### Zn3BeTe4 (P-43m): choice of biaxial strain in the (111) plane for a target volume per atom

The target is a volume per atom of 28.6 Å³ for Zn3BeTe4 (P-43m), with a tolerance of 0.1 Å³. The setting varied is biaxial strain in the (111) plane. Each run is a SevenNet-l3i5 calculation in SevenNet 0.13.0. The settings that can be computed are -0.75, 0, +0.75 and +1.5 %.

Starting at 0 % gives a value of 28.0 Å³. A value that is too low calls for a change of setting. It is known that stretching a crystal usually gives it more volume. This points to +1.5 %. With +1.5 %, the value is 28.6 Å³. This lies close enough to the target of 28.6 Å³. The search stops after two runs.